Worked example: searching crystals that contain zirconium for a given band gap

Using the unnamed code and r2SCAN, the band gap of 10 crystals that contain zirconium is calculated candidate by candidate until one reaches 1.0 eV within 0.2 eV. All geometries come from an earlier relaxation with LDA. The table gives the known mean atomic mass of the candidates.

| candidate | structure | mean atomic mass (u) |
|---|---|---|
| ZrHfAs3Se | P4mm | 96 |
| SrCaZrTiO6 | I-4 | 36 |
| ZrHf2Ti2N5 | R3m | 61 |
| Zr3HfO8 | P-4m2 | 48 |
| ZrHfO4 | P-4m2 | 56 |
| Zr2SN2 | P6_3/mmc | 49 |
| ZrSiGe2Se8 | C2/m | 75 |
| Zr3HfSe8 | P-4m2 | 90 |
| ZrHfC | Pmn2_1 | 94 |
| ZrSiGe2S8 | C2/m | 43 |

Earlier results for crystals that contain zirconium show that those with a higher mean atomic mass mostly have a smaller band gap. This guides the choice of the next candidate.

To start, we take Zr3HfO8, which gives 4.7 eV.

Too high, then. Next is Zr3HfSe8, whose mean atomic mass of 90 u is higher, and it yields 0.6 eV.

To bring the value up, the next candidate has a lower mean atomic mass: ZrSiGe2Se8 (75 u). It returns 0.0 eV.

Contrary to expectation, ZrSiGe2Se8 takes us further from the target, a sign that mean atomic mass is not all that counts. We continue searching. As the value falls short of the target, the next candidate should have a lower mean atomic mass. This is ZrHf2Ti2N5, at 61 u, which gives 0.0 eV.

Too low, then. Next is Zr2SN2, whose mean atomic mass of 49 u is lower, and it yields 0.9 eV.

That result matches the target of 1.0 eV, and the search stops after five runs.